Search over thickness of a film with (11-20) faces for a target density of states near the Fermi level of ZrMoN2 (P-6m2)

Using PBEsol in GPAW, I searched for the thickness of a film with (11-20) faces at which ZrMoN2 (P-6m2) has a density of states near the Fermi level of 0.77 states/eV per atom, within 0.01 states/eV per atom. The answer has to come from runs at 4.4, 5.9, 7.4 and 8.8 Å, as I cannot run at any other setting.

My first run was at 8.8 Å, and the result is 0.50 states/eV per atom. At the extreme setting used first, the result was too low. I therefore turned to the remaining side and ran 7.4 Å, which gives 0.61 states/eV per atom.

Not yet far enough, though in the right direction. At 5.9 Å the result is 0.68 states/eV per atom. That was the right direction, but not far enough. The next run, at 4.4 Å, gives 0.77 states/eV per atom. I accepted this value, since it lies within the tolerance, and made no further runs.